Setting the lattice parameter c of TiCu (P4/nmm) through the choice of pressure

At which pressure does the lattice parameter c of TiCu (P4/nmm) come to 5.7541 Å, within 0.0100 Å? This is determined with PET-MAD-S 1.6 in UPET. The accessible settings are limited to 0, 5, 10, 15 and 20 GPa.

The first run, at 0 GPa, gives 5.8395 Å.

The result is too high. It is known that pressure usually shortens the lattice parameters, which points to 5 GPa. The run at 5 GPa gives 5.7777 Å.

The result moved toward the target without reaching it, so we continue to 10 GPa, which gives 5.7245 Å.

The search ends without a match: 5 GPa and 10 GPa are adjacent settings whose results bracket 5.7541 Å, but both lie outside the tolerance. 5 GPa comes closest, at 5.7777 Å, and a straight line between the two results meets the target near 7.2 GPa.